Adjusting biaxial strain in the (100) plane to reach a specified minimum direct gap in BiSbS3 (C2)

Target: a minimum direct gap of 1.50 eV (tolerance 0.01 eV) for BiSbS3 (C2), to be reached by adjusting the biaxial strain in the (100) plane. Method PBE, code GPAW. The choice of setting is restricted to 0, +1.2, +2.4 and +3.6 %.

The first run, at 0 %, gives 1.60 eV. Because the first run sat at the edge of the range and its value was too high, the search can only move in one direction. +1.2 % is next and yields 1.55 eV. The last two results, joined by a straight line, reach the target at about +2.4 %. At +2.4 %, the nearest available setting, the result is 1.50 eV. This is within the tolerance, and the search ends after three runs.